### Finding a crystal with a given formation energy among crystals that contain indium

Which of 10 crystals that contain indium has a formation energy of -0.56 eV/atom, within 0.07 eV/atom? We calculate the formation energy for one candidate at a time, with revPBE in GPAW. We already know the mean atomic mass for each candidate:

| candidate | structure | mean atomic mass (u) |
|---|---|---|
| BeInAs | P6_3/mmc | 66 |
| ScGaIn2O6 | R3 | 44 |
| Sc2AlInN4 | Cmmm | 36 |
| AlGa2InO6 | R3 | 38 |
| AlInAsP | R3m | 62 |
| ZnIn2S4 | spinel | 60 |
| AlInO3 | R-3c | 38 |
| AlIn3N4 | Cm | 53 |
| AlGaIn4As2P4 | Cm | 69 |
| AlInCu2O4 | P-3m1 | 42 |

Earlier results for crystals that contain indium show that those with a higher mean atomic mass mostly have a higher formation energy. We use this to guide the choice.

First we calculate AlInAsP. We get -0.39 eV/atom.

Above the target. Next comes ZnIn2S4, with a lower mean atomic mass of 60 u. It gives -0.57 eV/atom.

So this crystal is the one we want. The search ends.